### Setting the transverse strain of Nb2Mo2CN3 (P2/m) by strain along [010] under uniaxial stress

This search uses PBEsol in SIESTA 5.4.2 to find out at which strain along [010] under uniaxial stress the transverse strain of Nb2Mo2CN3 (P2/m) comes to -0.390 %, within 0.050 %. The available settings are limited to -2, -1, +1 and +2 %.

The search opens with a run at +1 %. The result is -0.243 %. The value so far is too high. Since a crystal that is stretched in one direction usually shrinks across it, the next run uses +2 %, which gives -0.483 %. Between +1 % and +2 %, two adjacent settings, the result passes -0.390 %, yet neither one lands within tolerance. The nearest is +2 %, giving -0.483 %. A linear estimate places the crossing near +1.6 %.